The question is which of 12 crystals of the WC type reaches an electron–phonon coupling constant of 0.116 within 0.020. Calculations with PBEsol in the unnamed code address one candidate at a time. The table below lists the Drude plasma energy of every candidate, taken from earlier calculations.

| candidate | Drude plasma energy (eV) |
|---|---|
| LiPd | 6.3 |
| IrRu | 8.1 |
| CuRu | 7.3 |
| NbP | 2.3 |
| RhRu | 7.6 |
| AlCu | 6.2 |
| InAg | 7.5 |
| VSe | 4.1 |
| LiPt | 6.9 |
| MoC | 4.3 |
| PtRu | 6.8 |
| WP | 6.0 |

For crystals of the WC type, earlier results indicate that Drude plasma energies and electron–phonon coupling constants mostly rise together. Candidates are chosen accordingly. Starting with LiPt, the calculation gives 0.188. Too high. Next is AlCu, with the lower Drude plasma energy of 6.2 eV, giving 0.249. The value for AlCu departs from the target, against expectation from Drude plasma energy. Other factors matter. The search continues. A candidate with a lower Drude plasma energy should bring the value down. The next one is MoC, whose Drude plasma energy is 4.3 eV, and it gives 0.174. The last two results, joined by a straight line, place the target near a Drude plasma energy of 2.8 eV. NbP, with 2.3 eV, is closest of those left. Result: 0.126. This is the crystal that was sought. The search ends.